At which biaxial strain in the (0001) plane does the density of MoSi2 (P6_222) come to 5.944 g/cm³, to within 0.010 g/cm³? Calculations with PBE in GPAW are used to answer this. Calculations are available only at the following settings: 0, +1, +2 and +3 %.

A first calculation at 0 % returns 6.206 g/cm³. So far the result is too high. It is known that stretching a crystal usually lowers its density. The search therefore moves to +2 %, which yields 6.033 g/cm³.

A straight line through the last two runs reaches the target at about +3.0 %. The nearest available setting is +3 %, which gives 5.948 g/cm³. This is close enough to the target of 5.944 g/cm³ to satisfy the tolerance. The search therefore ends, having required three runs.